## Selecting from crystals of space group Immm by density

Which of 14 crystals of space group Immm has a density of 4.550 g/cm³, within 0.300 g/cm³? The density is calculated for one candidate at a time with SevenNet-l3i5 in SevenNet.

The following table lists the known mean atomic mass of every candidate.

```
candidate   mean atomic mass (u)
TaNbB4                     52.85
GaSnCl5                    52.24
Ru2MoB4                    48.76
Co2NiSi6                   38.34
Pb3TeSe2                  151.19
Hf3V2N5                    70.74
HfNbB4                     52.44
K3BrCl2                    44.68
Al3GaTe3Se                 76.55
Hf2TiSnO8                  54.30
TiNbSi2                    49.24
TiV3O8                     27.39
Zr3GeO8                    39.52
Zr2Hf3N5                   78.80
```

Among crystals of space group Immm, a higher mean atomic mass has mostly gone with a higher density in earlier results, and the search uses this as a guide.

For HfNbB4, the first candidate, the result is 9.027 g/cm³.

This is too high, so a crystal with a lower mean atomic mass comes next: TiV3O8, whose mean atomic mass is 27.39 u. It gives 4.363 g/cm³.

The target of 4.550 g/cm³ is met within the tolerance by this crystal, and no further candidates are needed.